Target: a density of 5.865 g/cm³ for In2SbAs (P3m1), with a tolerance of 0.020 g/cm³. We vary the pressure and calculate each case with PBEsol in GPAW 26.7.0. The available runs are at 0, 1.5, 3 and 4.5 GPa only.

Starting from 0 GPa, we obtain 5.690 g/cm³. The value so far is too low. Since pressure raises the density, the next setting to try is 1.5 GPa, and it gives 5.856 g/cm³. That is inside the tolerance. No further runs are needed.